The task is to find, among 11 crystals of space group Cc, one whose band gap is 1.160 eV within 0.090 eV. The band gap comes from r2SCAN calculations in VASP, run for one candidate at a time. Here is the mean nearest-neighbour distance of each candidate, taken from earlier calculations:

| candidate | mean nearest-neighbour distance (Å) |
|---|---|
| SiGeSnS6 | 2.19 |
| TiGeN2O | 1.80 |
| SiGeSnSe6 | 2.34 |
| ZrHfSi3 | 2.57 |
| AgHgBiS3 | 2.48 |
| ZnInSiN3 | 1.85 |
| Sb2TeSeS | 2.59 |
| AgHgPS3 | 2.24 |
| SiGeSnTe6 | 2.62 |
| Si5GeP8 | 2.24 |
| Cu2SnTe3 | 2.61 |

Earlier results for crystals of space group Cc show that those with a larger mean nearest-neighbour distance mostly have a smaller band gap. That guides the choice of the next candidate. First up is TiGeN2O. Its band gap comes out at 2.956 eV. That is too high, so the next pick has a larger mean nearest-neighbour distance: SiGeSnSe6, with 2.34 Å. It gives 1.556 eV. The straight line through the two most recent results crosses the target at a mean nearest-neighbour distance of about 2.49 Å. AgHgBiS3, at 2.48 Å, is the closest candidate left and gives 1.442 eV. Too high. The next candidate is Sb2TeSeS, whose mean nearest-neighbour distance is larger at 2.59 Å, and it gives 1.205 eV. That is within the tolerance, so this crystal is the one being looked for.